Locating a target band gap among crystals of space group P4mm that contain oxygen

Using G0W0@PBE in ABINIT, candidates from 9 crystals of space group P4mm that contain oxygen are calculated one after another to find a band gap of 3.37 eV, within 0.05 eV. The crystal structures had been relaxed with PBEsol before these calculations.

Already known for all candidates, the mean atomic mass is listed below.

| candidate | mean atomic mass (u) |
|---|---|
| SnPbO3 | 74.78 |
| CaTiO3 | 27.19 |
| KNbO3 | 36.00 |
| RbNbO3 | 45.27 |
| NaNbO3 | 32.78 |
| LiNbO3 | 29.57 |
| CaZrO3 | 35.86 |
| SrTiO3 | 36.70 |
| BaTiO3 | 46.64 |

Earlier results for crystals of space group P4mm that contain oxygen show that those with a higher mean atomic mass mostly have a smaller band gap, and this guides the choice.

First in line is RbNbO3, whose band gap is 3.20 eV. With the result too low, SrTiO3 is chosen for its lower mean atomic mass of 36.70 u. It yields 3.38 eV. Here the search stops, since this crystal meets the target within the tolerance.